The aim is to find the thickness of a film with (100) faces that brings the electron affinity of GaInAg2Se4 (I-4) to 4.928 eV, to within 0.020 eV. Calculations use r2SCAN in the unnamed plane-wave code. Any run has to use one of 6, 9, 12 and 15 Å.

At 12 Å, the first result is 5.134 eV.

This lies above the target. A second run at 6 Å sets the direction and gives 4.777 eV.

The results at 6 Å and 12 Å enclose the target, so 9 Å comes next and yields 4.933 eV.

Since this falls within the tolerance, no further run is needed.